Among 11 films with (001) faces, a crystal with an electron affinity of 1.809 eV within 0.200 eV is sought. The electron affinity is obtained for one candidate after another from HSE06@PBE calculations in GPAW. Structural relaxation was carried out in advance with PBEsol, not with the method used for the values reported here. The table below lists the band gap of each candidate, as known from earlier calculations.

| candidate | crystal structure | film | band gap (eV) |
|---|---|---|---|
| BaO(001) | rock salt | 14.0 Å | 3.342 |
| Ta3In3Se4O8(001) | – | 8 Å, Se at the surface | 1.167 |
| CsSrBr3(001) | Pnma | 8.1 Å | 5.297 |
| PbI2(001) | rutile | 7.1 Å | 2.254 |
| InS(001) | Pnnm | 5.9 Å | 1.384 |
| Ca3Mg2Cl10(001) | – | 10 Å, Mg at the surface | 6.393 |
| Ag2CO3(001) | P2_1/m | 14.8 Å | 2.183 |
| Ga2O3(001) | C2/m | 11.3 Å | 2.851 |
| RbF(001) | rock salt | 16.8 Å | 6.805 |
| AgAsO2(001) | C2 | 6.3 Å | 3.532 |
| Li2HIO(001) | Pnma | 6.5 Å | 4.911 |

For films with (001) faces, earlier results indicate that the electron affinity is mostly smaller where the band gap is larger. This trend is used to select the next candidate.

1. The search begins with RbF(001). Its electron affinity is calculated as 0.648 eV.
2. Since the result falls short of the target, the next candidate should have a smaller band gap. This is CsSrBr3(001) (5.297 eV), which gives 1.918 eV.

The crystal sought has thus been found after two runs.